## Determination of the biaxial strain in the (11-20) plane at which In5P3N2 (R3m) attains a specified mean nearest-neighbour distance

At which biaxial strain in the (11-20) plane does the mean nearest-neighbour distance of In5P3N2 (R3m) come to 2.2915 Å, to within 0.0020 Å? This is answered here by r2SCAN calculations using the unnamed plane-wave code. No settings other than -3, -2, -1 and 0 % are available for runs.

A first calculation is made at 0 %, with the result 2.3256 Å.

A value that is too high has been obtained up to this point. Given that stretching a crystal usually moves its atoms apart, the next run is made at -1 %. The result is 2.3134 Å.

The last two runs, joined by a straight line, put the target at roughly -2.8 %. The run is made at -3 %, the nearest available setting, and gives 2.2911 Å.

The result agrees with the target, 2.2915 Å, to within the tolerance. The search is therefore stopped.